# The thickness of a film with (11-20) faces at which ZnInAsSe (R3m) reaches a given band gap

Target: a band gap of 1.182 eV for ZnInAsSe (R3m), within 0.050 eV. Variable: thickness of a film with (11-20) faces. Method: r2SCAN in the unnamed code. The calculations can be done at 4.2, 8.3, 12.5 and 16.7 Å and at no other setting.

The first run is at 8.3 Å. It gives 1.657 eV.

The result exceeds the target. To find the direction, a second run is made at 16.7 Å. Result: 1.212 eV. The result is close enough to the target 1.182 eV. No further run is needed.